The question was which of 10 crystals with the rock-salt structure had a lattice parameter a of 6.322 Å, within 0.080 Å. The lattice parameter a was calculated for one candidate at a time with PBE in SIESTA 5.4.2. The following table gives the known mean atomic mass of each candidate.

| candidate | mean atomic mass (u) |
|---|---|
| BaTe | 132.5 |
| BaS | 84.7 |
| SrTe | 107.6 |
| LaAs | 106.9 |
| NiC | 35.4 |
| BaSe | 108.2 |
| LiCl | 21.2 |
| BaO | 76.7 |
| ZrAs | 83.1 |
| NiS | 45.4 |

Among crystals with the rock-salt structure, a higher mean atomic mass had mostly gone with a larger lattice parameter a in earlier results. The choice was guided by this. The calculation for BaTe, the starting candidate, gave 7.063 Å. The value lay above the target, so SrTe, with a lower mean atomic mass (107.6 u), followed. It gave 6.704 Å. The straight line through the last two points reached the target at a mean atomic mass near 81.1 u. The next candidate was therefore ZrAs, whose mean atomic mass is 83.1 u. It gave 5.475 Å. Taking a linear estimate through the two latest results, the target corresponded to a mean atomic mass of about 100.0 u. LaAs came nearest with 106.9 u and gave 6.209 Å. The search stopped at this point. Its guiding rule, applied to the results obtained so far, pointed to a mean atomic mass between 106.9 u and 107.6 u. No untried candidate had a mean atomic mass in that interval. The nearest value found was 6.209 Å, for LaAs.